For MgGeN2 (Pna2_1), the question is which biaxial strain in the (001) plane gives a band gap of 2.820 eV within 0.004 eV. Each run is a PBE+D3(BJ) calculation in SIESTA 5.4.2. The entries for this crystal cover -3, -2, -1 and 0 % and no other settings.

At 0 %, the starting point, the result is 2.625 eV. A value below the target at the end of the range leaves only one direction open. The run with −2 % comes next and gives 2.807 eV. Since the last step fell short in the right direction, the search moves on to −3 %. The result is 2.829 eV. Between the neighbouring settings −3 % and −2 %, the result crosses the target of 2.820 eV, but both values miss the tolerance. Closest is −3 %, giving 2.829 eV. A straight line through the two results meets the target at roughly −2.6 %.